# The mean nearest-neighbour distance of crystals that contain platinum: picking a crystal that meets a target

We are looking for a mean nearest-neighbour distance of 2.79 Å, within 0.01 Å, among 10 crystals that contain platinum. The mean nearest-neighbour distance is calculated for one crystal at a time, with SevenNet-l3i5 in SevenNet.

For every candidate the mean atomic mass is already known. Here it is:

| candidate | structure | mean atomic mass (u) |
|---|---|---|
| Al4CoNi2Pt | I4/mmm | 59.92 |
| AuPt4 | R-3m | 195.46 |
| Cu5AgPt2 | Cmmm | 101.97 |
| Pt4Si3Ge | R3m | 117.15 |
| SrPt2As2 | P4/nmm | 125.52 |
| Ni4PtGe | P-6m2 | 83.75 |
| Co2Ni5Pt | P4/mmm | 75.80 |
| Al2Pt9Ge | P-3m1 | 156.86 |
| Pt2Si3 | P-3m1 | 94.88 |
| LaPt5 | P6/mmm | 185.72 |

This trend holds for crystals that contain platinum in earlier results: a higher mean atomic mass mostly comes with a larger mean nearest-neighbour distance. It helps us decide which candidate to try.

Starting with Al2Pt9Ge, we get 2.76 Å. This is too low, so a crystal with a higher mean atomic mass is chosen next: LaPt5, with a mean atomic mass of 185.72 u. It gives 2.79 Å. That meets the target: LaPt5 gives 2.79 Å, close enough to 2.79 Å. The search took two runs.